**Finding the biaxial strain in the (001) plane that gives InAu3Bi (P2/m) a chosen density**

At which biaxial strain in the (001) plane does the density of InAu3Bi (P2/m) reach 13.722 g/cm³, within 0.007 g/cm³? Calculations with PBEsol in VASP 6.6.1 answer this. Calculations are available only at -3, -2, -1 and 0 %.

Starting at 0 %, the value is 13.616 g/cm³. The value so far is too low. Since stretching a crystal usually lowers its density, the next setting is -2 %, which gives 13.723 g/cm³.

The search therefore ends, since the result is within the tolerance. Interpolation between the runs puts exactly 13.722 g/cm³ at about -1.98 %.